The search here runs through 12 crystals that contain phosphorus, looking for a volume per atom of 27.88 Å³ within 0.40 Å³. Each candidate is calculated in turn with LDA, using CP2K 2026.2. Each candidate comes with a known mean atomic mass, shown in the following table.

| candidate | structure | mean atomic mass (u) |
|---|---|---|
| ScAgP2S6 | P-31c | 40.71 |
| Al2Ga2SbP3 | Pm | 51.01 |
| GaInP2 | P-4m2 | 61.62 |
| Al4Sb3P | Pmm2 | 63.02 |
| Ga4Sb2AsP | P-42m | 78.54 |
| Y2VPO8 | I-4m2 | 32.31 |
| Ga7As2P3N2 | Cm | 54.20 |
| In2PBr | R3m | 85.13 |
| Hg2PBr | R3m | 128.01 |
| AlGa3SbP3 | Pmm2 | 56.35 |
| Al5InAs2P4 | Cm | 43.62 |
| In3SbP2 | P3m1 | 88.03 |

Earlier results for crystals that contain phosphorus show that those with a higher mean atomic mass mostly have a larger volume per atom as well, which helps guide the choice. First up is Ga4Sb2AsP, with a result of 24.23 Å³. Since the value is below the target, In3SbP2 follows, its mean atomic mass of 88.03 u being higher. It returns 27.69 Å³. This crystal fits, and the search ends here.